Target: a transverse strain of 0.548 % for AlPd (CsCl type), within 0.050 %. To get there, the strain along [110] under uniaxial stress is changed and each run is calculated in UPET 0.3.1 with PET-OMAD-S. Calculations are limited to -1.6, -0.8, +0.8 and +1.6 %.

The first setting tried is -0.8 %, which gives 0.279 %. So far the value is too low. Known from physics: a crystal that is stretched in one direction usually shrinks across it. Next run uses -1.6 % and gives 0.575 %. That is within the tolerance of the target, so the search stops here.